**A crystal with the target elastic constant C33 among crystals of space group R3m that contain carbon**

Among 10 crystals of space group R3m that contain carbon, I searched for one with an elastic constant C33 of 283 GPa, to within 10 GPa, calculating candidates one by one with PET-MAD-S 1.6 in UPET. Below is the formation energy of each candidate, taken from earlier calculations.

```
candidate   formation energy (eV/atom)
Si8GeSnC10                       -0.09
VGaC2                             0.26
HfNbC                            -0.67
Si6SnC                            0.27
TiMoSiC                          -0.52
NbAuGeC                           0.21
Si4SnC5                          -0.01
Si4Ge3SnC8                        0.12
TaWMoC2                          -0.20
Ge5Pb4C                           0.59
```

The choice is guided by earlier results for crystals of space group R3m that contain carbon, where a higher formation energy has mostly come with a lower elastic constant C33.

The first run, on TaWMoC2, gives 441 GPa.

The result is too high. Next is VGaC2, whose formation energy is higher at 0.26 eV/atom, and it gives 283 GPa.

This crystal meets the target within the tolerance, and I stopped after two runs.